Identifying a crystal among films that contain tungsten with a required density of states near the Fermi level

Among 15 films that contain tungsten, a crystal with a density of states near the Fermi level of 1.133 states/eV per atom, within 0.030 states/eV per atom, is sought. The candidates are calculated individually with PBEsol in GPAW 26.7.0.

Previous calculations give the following mean nearest-neighbour distances for the candidates.

| candidate | crystal structure | film | mean nearest-neighbour distance (Å) |
|---|---|---|---|
| Ta2W(110) | – | 14 Å, W at the surface | 2.718 |
| WMo(110) | Cmme | 9.0 Å | 2.577 |
| NiW(110) | P4/mmm | 7.5 Å | 2.518 |
| TaWN2(11-20) | P-6m2 | 7.2 Å | 2.107 |
| TaW(100) | – | 10 Å, Ta at the surface | 2.693 |
| NbWSi2Ge2(100) | C2/m | 16.3 Å | 2.614 |
| W3Si5Ge(010) | Fmm2 | 20.5 Å | 2.561 |
| WGe2(001) | I4/mmm | 8.2 Å | 2.667 |
| NbW(100) | Cmmm | 6.4 Å | 2.642 |
| CoWB(001) | Pnma | 13.1 Å | 2.147 |
| Rb2WCl6(111) | Fm-3m | 22.7 Å | 2.602 |
| Re2W5(110) | C2/m | 12.9 Å | 2.636 |
| NbWGe4(110) | C2/m | 6.2 Å | 2.635 |
| Mn2AlW(110) | Heusler | 6.2 Å | 2.493 |
| NbW2Mo4(0001) | – | 13 Å, Nb at the surface | 2.633 |

The selection is guided by a trend seen in earlier results for films that contain tungsten: those with a larger mean nearest-neighbour distance tend to have a higher density of states near the Fermi level. The search starts with NbWGe4(110), and the result is 0.619 states/eV per atom. The last value being too low, Ta2W(110) follows, with a larger mean nearest-neighbour distance of 2.718 Å. It returns 1.149 states/eV per atom. This is the crystal that was sought, and the search ends here.